We look for the thickness of a film with (100) faces that brings the mean nearest-neighbour distance of Ni2SiGe (Pmn2_1) to 2.2901 Å (tolerance 0.0007 Å), using PET-OMat-S in UPET 0.3.1. Runs are possible only at 5, 6.7, 8.4 and 10.1 Å.

At 8.4 Å, the first result is 2.2965 Å.
The value lies above the target, and a single point gives no direction. We therefore try 5 Å and get 2.2868 Å.
The target lies between the results at 5 Å and 8.4 Å, so the next run uses 6.7 Å, between the two. It gives 2.2905 Å.
This lies within the tolerance, so the search ends after three runs.